Which of the crystals that contain hafnium has the wanted Fermi velocity

This section describes a search among 9 crystals that contain hafnium for a Fermi velocity of 7.06 ×10⁵ m/s, allowing 0.20 ×10⁵ m/s. Candidates are calculated one at a time with LAK in VASP 6.6.1. The atomic positions and cell shapes had already been relaxed with PBEsol before the present calculations.

The table below gives the mean atomic mass of each candidate, which is known beforehand.

```
candidate  structure  mean atomic mass (u)
ZrHfNO           R3m                    75
HfVSiC           R3m                    67
HfTa3           Cmmm                   180
HfTiN2        P4/mmm                    64
HfNbN2        P4/mmm                    75
ZrHf         WC type                   135
YHf2            R-3m                   149
ZrHfN2        P4/mmm                    74
HfNi2W          Pmmm                   120
```

Earlier results for crystals that contain hafnium show that those with a higher mean atomic mass mostly have a lower Fermi velocity. We use this to guide the choice among the candidates.

Starting with YHf2, we obtain a Fermi velocity of 3.27 ×10⁵ m/s.

Too low. Following the rule of thumb, we move to a lower mean atomic mass and calculate ZrHfNO (75 u), which gives 7.18 ×10⁵ m/s.

This value lies within the tolerance of the target, so this crystal is the one we were looking for.